Among 14 crystals that contain silicon, one with a mean nearest-neighbour distance of 1.88 Å, within 0.03 Å, was sought. Each candidate was calculated in turn with PBEsol in VASP 6.6.1.

Known values of the mean atomic mass for the candidates were as follows:

\begin{tabular}{lr}
\hline
candidate & mean atomic mass (u) \\
\hline
HfSiSn2O8 (Pmmm) & 48 \\
Ni3Si2 (P-6m2) & 46 \\
CoNiPt6Si8 (Cm) & 95 \\
TiSi2SnO8 (P-4m2) & 29 \\
Zr2Si3Ge (Amm2) & 57 \\
Sc3CuAu2Si3 (Amm2) & 75 \\
Ca2FeMoSi2 (P-4m2) & 48 \\
Zn3Al2Si3N8 (Pm) & 28 \\
Ni4Si5Ge3 (P-43m) & 49 \\
YNbCu2Si4 (P4mm) & 53 \\
NiRuSiGe (Pmn2\_1) & 65 \\
CoRuSi2 (P4/mmm) & 54 \\
FeSiPb (Ima2) & 97 \\
ZnCdSiO4 (Imma) & 39 \\
\hline
\end{tabular}

Previous results for crystals that contain silicon indicated that the mean nearest-neighbour distance mostly rose with the mean atomic mass, those with a higher mean atomic mass having a larger mean nearest-neighbour distance. The search followed this. Zn3Al2Si3N8 came first and gave a mean nearest-neighbour distance of 1.81 Å. This was too low, so a crystal with a higher mean atomic mass came next: TiSi2SnO8, whose mean atomic mass was 29 u. It gave 1.66 Å. Against the rule of thumb, TiSi2SnO8 took the result further from the target. The mean atomic mass was clearly not the only factor, and the search continued. Being too low, the result pointed to a higher mean atomic mass. Ni3Si2 (46 u) was calculated next and gave 2.28 Å. A straight line through the last two results put the target at a mean atomic mass of about 35 u. Of the candidates left, ZnCdSiO4 came nearest, at 39 u, and gave 1.89 Å. Its result matched 1.88 Å within the tolerance, which made it the crystal looked for.